The question for this part of the work was at what strain along a shortest lattice vector under uniaxial stress the band gap of Ga4TeSeS2 (single layer) comes to 2.415 eV, within 0.008 eV. We answered it with HSE06+D3(BJ) calculations in VASP. The geometries entering these calculations come from an earlier relaxation with PBEsol. Our runs are restricted to -1.5, -0.75, 0, +0.75 and +1.5 %, which means any answer must come from among these points.

At -1.5 %, the first calculation returned 2.270 eV.

Since the first result was too low and had come from a setting at the edge of the range, every remaining candidate lay on a single side of it. The search moved to 0 %, and this run gave 2.414 eV. That is close enough to the target of 2.415 eV, and no further runs were needed.